This section describes a search for the thickness of a film with (11-20) faces at which the calculated work function of TaNbN2 (P-6m2) equals 3.883 eV within 0.010 eV. All runs used vdW-DF-cx as implemented in SIESTA. Structural relaxation had been carried out with LDA before the present calculations. Runs are available at 4.4, 5.8, 7.3 and 8.8 Å and at no other settings.

A calculation at 8.8 Å gives a value of 3.964 eV. Since the first run was made at an extreme setting and the value obtained was too high, the remaining settings all lie on one side. Of these, 7.3 Å is the next, and it gives 3.948 eV. This moves towards the target but does not reach it. Continuing in the same direction to 4.4 Å yields 3.673 eV. Since the target is bracketed by the runs at 4.4 Å and 7.3 Å, the next calculation was made at 5.8 Å, within this interval, and yields 3.883 eV. With the target of 3.883 eV now matched within the tolerance, the search ends after four runs.

The runs discussed in this section are tabulated below in order of execution.

| thickness (Å) | work function (eV) |
|---|---|
| 8.8 | 3.964 |
| 7.3 | 3.948 |
| 4.4 | 3.673 |
| 5.8 | 3.883 |